Which strain along [11-20] under uniaxial stress gives ScGaN2 (R-3m) a uniaxial stress of −7.49 GPa, allowing 1.00 GPa? The answer comes from calculations with PBEsol, run in VASP 6.6.1. Runs can only be done at -3, -1.5, +1.5 and +3 %. Nothing in between is available.

We start at −3 % and obtain −10.58 GPa. So far the result is too low. It is known that more stretching needs more tensile stress. This points to −1.5 % as the next setting, and it gives −4.82 GPa. Neither −3 % nor −1.5 %, adjacent among the available settings, gives a result within the tolerance, although their results enclose −7.49 GPa. The closer of the two is −1.5 % with −4.82 GPa. A linear estimate places the crossing at about −2.2 %.